Screening the effective electron mass of crystals of three elements

To find a crystal with an effective electron mass of 0.20 mₑ within 0.03 mₑ among 15 crystals of three elements, candidates are calculated one after another with HISS in the unnamed code.

The table below lists the minimum direct gap of every candidate, taken from earlier calculations.

| candidate | minimum direct gap (eV) |
|---|---|
| MgHg4Se5 (I-4m2) | 0.748 |
| SiPb2O4 (I4/mmm) | 3.461 |
| ZnCd3Te4 (P3m1) | 1.951 |
| InCuO2 (R-3m) | 3.693 |
| YCuTe2 (I-42d) | 2.482 |
| LaCuO2 (P6_3/mmc) | 4.484 |
| MgHg4S5 (I-4m2) | 1.373 |
| IrGeP (Pmn2_1) | 1.348 |
| CsBaBr3 (Pnma) | 6.051 |
| Zn2SeO (P-4m2) | 2.082 |
| HfCdN2 (P3m1) | 2.952 |
| LuGaO3 (R-3c) | 6.907 |
| Cd2SeO (P-4m2) | 1.372 |
| ScGaO3 (R-3c) | 6.650 |
| ScCuTe2 (I-42d) | 2.321 |

For crystals of three elements, earlier results link a larger minimum direct gap with a larger effective electron mass in most cases, which indicates where to look next.

The first candidate is ZnCd3Te4, with an effective electron mass of 0.12 mₑ.

Since the result falls short of the target, the next choice is ScCuTe2, whose minimum direct gap of 2.321 eV is larger. It yields 0.96 mₑ.

The last two results, taken along a straight line, suggest a minimum direct gap of roughly 1.986 eV. Among the candidates left, Zn2SeO with 2.082 eV is the closest match and gives 0.18 mₑ.

This crystal meets the target of 0.20 mₑ, so the search ends after three runs.